**Volume per atom across crystals that contain manganese: a screening study**

This search covers 12 crystals that contain manganese, and the aim is a volume per atom of 12.9 Å³ within 0.3 Å³. Candidates are calculated one by one with PBE in VASP.

Already known for all candidates, the mean atomic mass is listed below.

```
candidate,mean atomic mass (u)
HfMn2Pd9 (R-3m),104
Pr2Mn17C2 (C2/m),59
ZrMnOsMo (I-4m2),108
Ta4Mn5Cr3 (P-6m2),96
Ti3MnNi2Ge3 (Amm2),59
MnNi4 (I4/mmm),58
La2VMnO6 (R-3),48
MnCo2Pd (P4mm),70
Sr2Mn6As5 (I4/mmm),68
Hf9Mn4Fe (P6_3/mmc),134
Ti2Mn6B5 (R-3m),37
MnHgSe2 (P3m1),103
```

In earlier results for crystals that contain manganese, the volume per atom is mostly larger where the mean atomic mass is higher. This is used to choose the next candidate.

Starting with Hf9Mn4Fe, the calculation gives 17.8 Å³. With the result too high, HfMn2Pd9 is chosen for its lower mean atomic mass of 104 u. It yields 15.5 Å³. The last two results, joined by a straight line, point to a mean atomic mass near 70 u. Next is MnCo2Pd, whose mean atomic mass of 70 u is closest, and it gives 12.7 Å³. This crystal is the one the search was looking for, found after three runs.